# Biaxial strain in the (0001) plane and the volume per atom of MgSiN2 (P3m1)

Target: a volume per atom of 11.224 Å³ ± 0.020 Å³ for MgSiN2 (P3m1). Setting varied: biaxial strain in the (0001) plane. Method: PBE in VASP. Runs are available only at 0, +0.5, +1 and +1.5 %.

A first calculation at 0 % yields 11.085 Å³.

Because stretching a crystal usually gives it more volume, a value that is too low calls for a move toward +1 %. That run gives 11.261 Å³.

The target lies between the results at 0 % and +1 %, so the next run is at +0.5 %, which gives 11.173 Å³.

The target of 11.224 Å³ lies between the results for the neighbouring settings +0.5 % and +1 %, but neither is within the tolerance. The closest is +1 %, with 11.261 Å³. A straight line between the two results reaches the target at about +0.79 %.